Searching crystals of space group F-43m that contain nitrogen for a wanted value of density

We searched among 8 crystals of space group F-43m that contain nitrogen for one with a density of 6.452 g/cm³, within 0.100 g/cm³, calculating the density of one candidate at a time with PET-OMAD-S in UPET.

We already had the mean atomic mass for all candidates, as shown in the table.

```json
[
  {"candidate": "Al2AsN", "mean atomic mass (u)": 35.72},
  {"candidate": "GeSn5N8", "mean atomic mass (u)": 55.59},
  {"candidate": "Si5GeN8", "mean atomic mass (u)": 23.22},
  {"candidate": "HfSi5N8", "mean atomic mass (u)": 30.78},
  {"candidate": "Zr5SiN8", "mean atomic mass (u)": 42.59},
  {"candidate": "Si5CN8", "mean atomic mass (u)": 18.89},
  {"candidate": "GaAlN2", "mean atomic mass (u)": 31.18},
  {"candidate": "ZrSi5N8", "mean atomic mass (u)": 24.55}
]
```

Earlier data on crystals of space group F-43m that contain nitrogen showed a higher mean atomic mass mostly paired with a higher density. The next candidate was chosen with this in mind.

1. For the first candidate, Si5CN8, the calculation gave 4.048 g/cm³.
2. Since the value was below the target, the search moved to a higher mean atomic mass with Zr5SiN8, at 42.59 u, which gave 5.649 g/cm³.
3. Treating the last two results as lying on a straight line suggested a mean atomic mass of about 54.48 u, so GeSn5N8, with 55.59 u, was calculated next, yielding 7.305 g/cm³.

After three runs, the search was stopped. The results gathered and the guiding rule placed the mean atomic mass of the wanted crystal between 42.59 u and 55.59 u, but no remaining candidate had a value there. Of the crystals computed, Zr5SiN8 came closest, with 5.649 g/cm³.